For CaTi2PbO6 (P4mm), we seek the pressure that yields a change in volume per atom of -9.8 % to within 0.2 %, by means of MACE-MPA-0 calculations in MACE 0.3.16. The settings considered here are limited to 2.5, 5, 7.5 and 10 GPa.

At 10 GPa, the first run returns -14.9 %. The starting setting lay at the end of the available range and produced a value that was too low. Only settings on one side are thus admissible, and 7.5 GPa, tested next, gives -13.6 %. Although the last step approached the target, it fell short, so a run further on, at 5 GPa, is made. This yields -12.1 %. A linear estimate based on the last two runs places the target near 1.2 GPa. The closest setting available is 2.5 GPa, which yields -9.9 %. As this matches -9.8 % within the tolerance, the procedure is complete after four runs.